Target: a density of states near the Fermi level of 0.436 states/eV per atom within 0.030 states/eV per atom. Candidates: 13 films with (010) faces that contain germanium. Calculations: PBE, VASP, one at a time. Mean nearest-neighbour distance of the candidates, from earlier calculations:

| candidate | crystal structure | film | mean nearest-neighbour distance (Å) |
|---|---|---|---|
| Pd2SiGe(010) | Pmc2_1 | 18.8 Å | 2.47 |
| Ni2SiGe(010) | P2_1/m | 6.9 Å | 2.29 |
| HfTiGe2(010) | Amm2 | 3.8 Å | 2.67 |
| Ni2Pd2Si2GeSn(010) | – | 12 Å, Sn at the surface | 2.41 |
| Ni3PdSiGe(010) | P2_1/m | 7.5 Å | 2.36 |
| TiPtGe2(010) | Pmc2_1 | 6.5 Å | 2.53 |
| NiPtGe2(010) | P2_1/m | 5.5 Å | 2.39 |
| CoNiSiGe(010) | Pmc2_1 | 17.8 Å | 2.29 |
| VW2Si4Ge2(010) | Fmmm | 15.9 Å | 2.58 |
| Ni2Ge(010) | Pnma | 3.8 Å | 2.42 |
| ZrTiGe2(010) | Amm2 | 7.7 Å | 2.70 |
| CoNiGe2(010) | Pmc2_1 | 11.9 Å | 2.33 |
| NiPdGe2(010) | P2_1/m | 3.6 Å | 2.38 |

For films with (010) faces that contain germanium, earlier results indicate that mean nearest-neighbour distance and density of states near the Fermi level mostly rise together: a larger mean nearest-neighbour distance usually means a higher density of states near the Fermi level. The next candidate is picked on this basis.

The first candidate is Ni3PdSiGe(010). Its density of states near the Fermi level: 0.619 states/eV per atom.

The result exceeds the target. Next: Ni2SiGe(010), whose mean nearest-neighbour distance is smaller (2.29 Å). Result: 0.450 states/eV per atom.

This crystal is the one sought, and the search ends.